At which strain along [11-20] under uniaxial stress does the transverse strain of CoCu (R-3m) reach -0.220 %, within 0.050 %? We answer this with calculations using MACE-MPA-0 in MACE. Only the settings -1.5, -0.75, +0.75 and +1.5 % can be used for the runs, so we have to pick from this list.

The first run, at -1.5 %, gives 0.465 %. Our result is too high, so we need to move the setting. We know that a crystal that is stretched in one direction usually shrinks across it. That points us to +0.75 %, which gives -0.237 %. This result is within the tolerance, and we are done after two runs.